Among 10 crystals that contain tin, we look for a band gap of 0.50 eV, allowing a tolerance of 0.02 eV. The band gap is computed with LDA in Quantum ESPRESSO, one candidate at a time. The geometries were taken from a preceding relaxation with PBE+D3(BJ). Each candidate's mean atomic mass is available beforehand and is shown below.

| candidate | mean atomic mass (u) |
|---|---|
| SnSe2 (CdI2 type) | 92.2 |
| CdSnO2 (P4mm) | 65.8 |
| PtSnTe2SeS (P3m1) | 113.3 |
| TaW2SnSe8 (Pmm2) | 108.3 |
| Sn2TeSe2S (P3m1) | 92.5 |
| Sn3Se4S2 (C2/m) | 81.8 |
| HfSnSe2S2 (P3m1) | 86.5 |
| SnTeS (P-3m1) | 92.8 |
| TaSnS4 (P-3m1) | 71.3 |
| Hf3SnSe5S3 (P3m1) | 95.4 |

The choice of the next candidate follows a tendency seen in earlier results for crystals that contain tin, where a higher mean atomic mass mostly goes with a smaller band gap.

1. A first calculation for Sn2TeSe2S yields 0.00 eV.
2. This is too low, so a crystal with a lower mean atomic mass comes next: CdSnO2, whose mean atomic mass is 65.8 u. It gives 0.48 eV.

With this result, the crystal sought has been found, after two runs in total.